We want the pressure at which InP (zinc blende) has a transverse speed of sound of 2.380 km/s. A tolerance of 0.010 km/s is allowed. The runs use PET-OMAD-S in UPET 0.3.1. Only 0, 2, 4 and 6 GPa can be used as settings.

First run: 2 GPa. Result: 2.516 km/s. The value is too high. We do not yet know the direction, so we try 6 GPa. This gives 2.377 km/s. The tolerance is met, and no further run is needed. To hit 2.380 km/s exactly, the setting would be about 5.91 GPa. This is an interpolation between the runs.